The task is to find the thickness of a film with (10-10) faces at which the electron affinity of Zn2SeS (P6_3mc) reaches 3.246 eV, within 0.009 eV. We answer this with PBE0@PBE calculations in GPAW 26.7.0. The geometries used here come from an earlier relaxation with PBEsol. The available settings are 6.7, 10.1, 13.4 and 16.8 Å. Calculations at any other setting cannot be requested.

We start at 10.1 Å and obtain 3.169 eV.

This is below the target, and one run does not show which way to go, so a second run is made at 6.7 Å. It gives 3.072 eV.

Since the last step went the wrong way, we switch to 13.4 Å and get 3.216 eV.

That step helped but did not reach the target. A run further on, at 16.8 Å, gives 3.243 eV.

With that, the target is reached within the tolerance and the workflow stops.